Of 15 crystals of space group Pmm2, the one whose maximum zone-centre phonon frequency without LO shift equals 1254.4 cm⁻¹ to within 20.0 cm⁻¹ is to be identified. Calculations are done singly, with PBE+D3(BJ) using VASP. From previous calculations, the following values of the bulk modulus are known for the candidates.

```
candidate   bulk modulus (GPa)
W3MoTe2Se6                54.0
ZnSn5O6                   36.7
Ti2IBrN2                  46.6
ZnSn3O4                   30.7
ZrTiN2Cl2                 44.2
ZnCdI2Br2                 15.1
MgSn5O6                   37.4
Zr2BrN2Cl                 41.1
In2BrClO2                 32.8
Ti2BrN2Cl                 47.2
Al2Se2BrCl                30.0
HfTiN2Cl2                 45.9
MgCdI2Br2                 13.8
SrHgPBr                   24.4
AlB3PN3                  103.6
```

The choice is guided by a trend seen in earlier results for crystals of space group Pmm2: where the bulk modulus is higher, the maximum zone-centre phonon frequency without LO shift is mostly higher as well. Starting with ZrTiN2Cl2, the result was 680.6 cm⁻¹. The value lies below the target. The next calculation was for AlB3PN3, which has a higher bulk modulus (103.6 GPa), and the result was 1266.9 cm⁻¹. The result matches the target of 1254.4 cm⁻¹, so this is the crystal that was looked for. The search took two runs.